Goal: among 13 crystals of three elements, one with a volume per atom of 18.93 Å³, within 0.40 Å³. Candidates run one by one with PBE in VASP. Mean atomic mass is known for all candidates and listed here:

| candidate | structure | mean atomic mass (u) |
|---|---|---|
| ScAlN2 | Pna2_1 | 24.99 |
| Be2CdS2 | I4/mmm | 38.91 |
| PrAl3Mo2 | P222_1 | 68.96 |
| AlTlS3 | P3m1 | 65.51 |
| KCu3C | Pm-3m | 48.35 |
| Al3B2N | P4/mmm | 19.43 |
| Be3TeSe2 | R-3m | 52.10 |
| Al3As2N | Imm2 | 40.80 |
| GaBiO2 | Cmmm | 77.68 |
| LaScN2 | P4/mmm | 52.97 |
| CaRu2O4 | P2/m | 43.74 |
| Zn3BeSe4 | Pmm2 | 65.13 |
| Hf2TiTe5 | P3m1 | 130.36 |

Among crystals of three elements, a higher mean atomic mass has mostly gone with a larger volume per atom in earlier results. The choice follows this.

First candidate: LaScN2, volume per atom 15.49 Å³. The value lies below the target, and a candidate with a higher mean atomic mass is taken: PrAl3Mo2 (68.96 u), which gives 18.88 Å³. It is within tolerance, so this is the crystal sought.